Aim: a crystal among 10 crystals that contain sulfur with a volume per atom of 25.8 Å³, within 0.5 Å³. Method: r2SCAN in the unnamed plane-wave code, one candidate at a time. The candidates and their known mean atomic masses:

| candidate | structure | mean atomic mass (u) |
|---|---|---|
| Mg2Cd2TeS3 | Pm | 62.2 |
| KNa2SbS4 | I-42m | 41.9 |
| NaLi2TaSe3S | Cm | 60.8 |
| Li3CrS4 | P-43m | 25.1 |
| Pb3Te2S | P-3m1 | 151.5 |
| VGeS4 | I4_1md | 42.0 |
| CdS | wurtzite | 72.2 |
| GaCuS2 | I-42d | 49.3 |
| MgZn2S3 | Cmc2_1 | 41.9 |
| AgSbS | Pnma | 87.2 |

For crystals that contain sulfur, earlier results show the mean atomic mass and the volume per atom mostly rising together: a higher mean atomic mass, a larger volume per atom. I choose the candidates with this in mind. I start with VGeS4. Its volume per atom comes out as 19.0 Å³. The value is below the target. I move to AgSbS, whose mean atomic mass is higher (87.2 u), and obtain 27.2 Å³. I estimate with a straight line through the last two results that the target lies at a mean atomic mass of about 79.5 u. The nearest remaining candidate, CdS (72.2 u), gives 25.4 Å³. That matches the target of 25.8 Å³ within the tolerance, and I stop after three runs.